For VNi2 (Immm), we seek the thickness of a film with (001) faces giving a density of states near the Fermi level of 1.980 states/eV per atom, with a tolerance of 0.040 states/eV per atom, from PBE calculations carried out in FLEUR. Structural relaxation had been carried out with PBEsol before the present calculations. Calculations are available only at 3.8, 7.5, 11.3 and 15 Å.

The calculation at 15 Å, the starting point, gives 1.090 states/eV per atom. Starting from an extreme setting, the first run fell short of the target. With one side of the range excluded, 11.3 Å was chosen next and gave 1.202 states/eV per atom. Since the last step approached the target without reaching it, we go further, to 7.5 Å, and obtain 1.417 states/eV per atom. The direction was correct but the step too small. The run at 3.8 Å, beyond the last one, yields 1.970 states/eV per atom. With this, the search for 1.980 states/eV per atom is complete after four runs.

The table below lists every run described above, in chronological order.

| thickness (Å) | DOS within 0.2 eV of the Fermi level (states/eV per atom) |
|---|---|
| 15 | 1.090 |
| 11.3 | 1.202 |
| 7.5 | 1.417 |
| 3.8 | 1.970 |